Among 11 vanadium-doped crystals that contain nitrogen, I searched for one whose change in volume per atom equals -1.17 % to within 0.10 %, using SevenNet-0 calculations in SevenNet, one candidate at a time. Earlier calculations provide the distance to the site's neighbours for each candidate, as listed in the following table.

| candidate | crystal structure | defect | mean distance to neighbours (Å) |
|---|---|---|---|
| ZrHfN2 | P-6m2 | V-doped, cell of 36 atoms | 2.27 |
| Ge2SiN4 | I-42d | V-doped, cell of 28 atoms | 1.86 |
| CrW2MoN4 | P-3m1 | V-doped, cell of 32 atoms | 2.22 |
| ZrN | I4/mmm | V-doped, +3% biaxial strain in the (001) plane, cell of 32 atoms | 2.31 |
| Si2N2O | Cmc2_1 | V-doped, cell of 40 atoms | 1.81 |
| Nb2MoN3 | P-6m2 | V-doped, cell of 24 atoms | 2.19 |
| Si3N4 | I-43d | V-doped, cell of 28 atoms | 1.87 |
| ZrTi2CN2 | I4/mmm | V-doped, cell of 30 atoms | 2.20 |
| NbN | WC type | V-doped, cell of 36 atoms | 2.22 |
| TiNbCN | P3m1 | V-doped, cell of 36 atoms | 2.15 |
| Zr2HfTi2NbN6 | Amm2 | V-doped, cell of 24 atoms | 2.17 |

In earlier results for vanadium-doped crystals that contain nitrogen, the ones whose distance to the site's neighbours is larger mostly have a change in volume per atom that is smaller. This trend, which I apply only within vanadium-doped crystals that contain nitrogen, guided the choice.

The first candidate is V-doped NbN, whose change in volume per atom comes out as -0.74 %. The value is above the target. Moving to a larger distance to the site's neighbours, I calculated V-doped ZrHfN2, whose distance to the site's neighbours is 2.27 Å, and found -1.21 %. With this result, the crystal meets the target value -1.17 %, and no further candidates were needed.